Finding the strain along [111] under uniaxial stress that gives BaSrTi2O6 (Fm-3m) the wanted minimum direct gap

Let's find, for BaSrTi2O6 (Fm-3m), the strain along [111] under uniaxial stress at which the minimum direct gap is 1.658 eV, allowing 0.010 eV either way. The calculations are done with PBEsol in VASP. Our options for the calculation are -4.5, -3, -1.5 and 0 %. Any answer has to be one of these.

First we try 0 %, which gives 1.767 eV. Look at where we started: an end of the range, and the value was already too high. Only one direction is left, so we go to -3 %, which gives 1.651 eV. Here the result is inside the tolerance, and the search is done after two runs. An interpolation between the runs gives about -2.82 % as the setting for exactly 1.658 eV.